Finding a crystal with a chosen Debye temperature among crystals of space group I4mm

Which of 11 crystals of space group I4mm has a Debye temperature of 302.4 K, within 20.0 K? We calculate the Debye temperature one candidate at a time with PBEsol in VASP. Earlier calculations provide the mean nearest-neighbour distance for every candidate, as summarised below.

```
candidate,mean nearest-neighbour distance (Å)
LaGa3Rh,2.60
TiTaNbC3,2.16
SnP,2.61
LuVHg,2.95
TiAlCo,2.48
ZrHfN2O,2.02
Ti2NbCN2,2.10
BaSr3Sb2O,2.89
SnPb2Se2S,2.95
Zr2NbCN2,2.23
Hf2NbCN2,2.22
```

Earlier results for crystals of space group I4mm show that those with a larger mean nearest-neighbour distance mostly have a lower Debye temperature, and this guided the choice of candidates.

The first candidate is TiAlCo, whose Debye temperature comes out as 515.2 K.

Since the result lies above the target, we turn to a crystal with a larger mean nearest-neighbour distance, namely BaSr3Sb2O (2.89 Å), which yields 237.6 K.

The result is below the target, so SnP, with a smaller mean nearest-neighbour distance of 2.61 Å, is calculated next and gives 314.7 K.

This is the crystal that was sought, and the search ends here.